For NiBr2 (R-3m), we need the share of Ni replaced by In at which its lattice parameter c comes to 18.364 Å within 0.020 Å. We find it with MACE-MPA-0+D3(BJ) runs in MACE. Only the settings 0, 8.33, 14.29 and 25 % are available for runs.

First, at 25 %: 18.559 Å.

Starting from an extreme setting left just one direction open once the first value proved too high. Next in line is 14.29 %, which yields 18.413 Å.

A straight line through the last two runs reaches the target at about 10.7 %. The nearest available setting is 8.33 %, which gives 18.359 Å.

The target of 18.364 Å is thus met within the tolerance after three runs.

The following table gives each run in turn, from first to last.

| share replaced (%) | c (Å) |
|---|---|
| 25 | 18.559 |
| 14.29 | 18.413 |
| 8.33 | 18.359 |